Which pressure gives WS3 (P4/nmm) the volume per atom we want?

At which pressure does the volume per atom of WS3 (P4/nmm) reach 28.4 Å³, within 0.1 Å³? I answer this with PBE+D3(BJ) calculations in VASP 6.6.1. For this exercise, runs are possible at 0, 0.5, 1 and 2 GPa only.

I start at 0.5 GPa and get 27.8 Å³.

The current result is too low. I use the fact that pressure lowers the volume per atom to choose the side, and run 0 GPa. The result is 28.4 Å³. That is within the tolerance, which ends the search.